We set out to find which strain along [001] under uniaxial stress gives SiGeO4 (P-42_1m) a band gap of 4.78 eV, within 0.01 eV, by calculating with HSE06@PBE in GPAW. The crystal structures had already been relaxed with PBEsol before these calculations were made. Only certain settings are open to the calculations here, namely 0, +0.5, +1 and +1.5 %.

Starting at 0 %, we obtain 4.96 eV.

The search began at an extreme setting, and the result came out too high. That leaves settings on one side only. Trying +0.5 % next gives 4.90 eV.

Drawing a straight line through the two most recent results puts the target near +1.50 %. We run at +1.5 %, the closest setting on offer, and get 4.78 eV.

That is within the tolerance, so the search stops here.